**Selecting from crystals that contain zinc by minimum direct gap**

Target: a minimum direct gap of 4.439 eV within 0.100 eV, among 10 crystals that contain zinc. Each candidate is calculated in turn with r2SCAN in the unnamed plane-wave code.

Earlier calculations give the volume per atom of each candidate:

| candidate | volume per atom (Å³) |
|---|---|
| ZnAu2SiS4 (I-42m) | 20.44 |
| MgZn3SeS3 (P3m1) | 21.12 |
| ZnCd5S6 (P3m1) | 24.39 |
| TiZnO3 (Pna2_1) | 9.98 |
| Zn3HgSe4 (Cm) | 24.32 |
| K4ZnP2 (R-3m) | 34.15 |
| ZnSiN2 (Pna2_1) | 10.27 |
| Sc2ZnO4 (spinel) | 11.87 |
| MgZr4ZnO10 (Amm2) | 13.53 |
| Mg2ZnO3 (Immm) | 9.44 |

Previous results for crystals that contain zinc mostly pair a larger volume per atom with a smaller minimum direct gap, and candidates are chosen accordingly. Candidate 1 is TiZnO3, with a minimum direct gap of 3.195 eV. Since the target is undershot, the next candidate is Mg2ZnO3, whose volume per atom is smaller at 9.44 Å³, and it returns 4.411 eV. This crystal is the one looked for, and the search ends here.